I search 10 crystals of space group F-43m that contain tin for a linear thermal expansion coefficient at 300 K of 15.7 ×10⁻⁶/K, within 0.8 ×10⁻⁶/K, calculating each candidate in turn with PET-OMAD-S in UPET 0.3.1. The formation energy of each candidate is known from earlier calculations and is listed below.

| candidate | formation energy (eV/atom) |
|---|---|
| Na2AuSn | -0.265 |
| LiZnPtSn | -0.537 |
| LiMgPtSn | -0.685 |
| Li2AuSn | -0.556 |
| Li2AgSn | -0.400 |
| MgCuPdSn | -0.405 |
| Na2AgSn | -0.142 |
| MgAgPdSn | -0.421 |
| LiMgRhSn | -0.559 |
| LiMgPdSn | -0.618 |

Among crystals of space group F-43m that contain tin, a higher formation energy has mostly gone with a larger linear thermal expansion coefficient at 300 K in earlier results, and this guides my choice. First I calculate LiMgRhSn and get 14.6 ×10⁻⁶/K. Too low, so I move to a higher formation energy and pick LiZnPtSn (-0.537 eV/atom). The result is 16.5 ×10⁻⁶/K. This is the crystal I was looking for, so the search ends here.